# CdCu2SnSe4 (I-42m) and share of Se replaced by S: a step-by-step search for a wanted density

Suppose we want the density of CdCu2SnSe4 (I-42m) to be 4.87 g/cm³, within 0.04 g/cm³. At which share of Se replaced by S does this happen? We find out through calculations with MACE-MPA-0, run in MACE 0.3.16. Only 0, 25, 50, 75 and 100 % are available as settings for the runs, and any answer must be chosen from among them.

To get started, we calculate at 0 % and obtain 5.51 g/cm³. Since the first run sat at the edge of the available settings and its value was too high, all remaining candidates lie on one side. Of these, 25 % comes next, and it gives 5.33 g/cm³. A straight line through the last two runs reaches the target at about 89 %. The nearest setting available is 100 %, and it gives 4.64 g/cm³. A linear estimate from the last two runs points to roughly 75 %. The nearest setting we can use is 75 %, which gives 4.89 g/cm³. That result is close enough to the target, 4.87 g/cm³, and the search ends after four runs.